SiGeSn2O8 (Pmmm): biaxial strain in the (001) plane required for a given band gap

The aim was to find the biaxial strain in the (001) plane at which the band gap of SiGeSn2O8 (Pmmm) reached 1.04 eV, within 0.02 eV. This was determined by calculations with PBE+D3(BJ) in VASP. Before these calculations, all structures had been relaxed using PBEsol. Only the settings -1, -0.5, 0, +0.5 and +1 % were open to calculation.

The run at −1 % came first and gave 1.28 eV. The value from the first run was too high, and that run had already used a setting at the limit of the range. This left settings on one side only. The run with −0.5 % gave 1.20 eV. The straight line through the two most recent results crossed the target near +0.50 %. At +0.5 %, the nearest available setting, the result was 1.03 eV. This lay within the tolerance, and no further settings were tried.

The table below gives every run described above, in the order of execution.

```
strain (%)  band gap (eV)
−1                   1.28
−0.5                 1.20
0.5                  1.03
```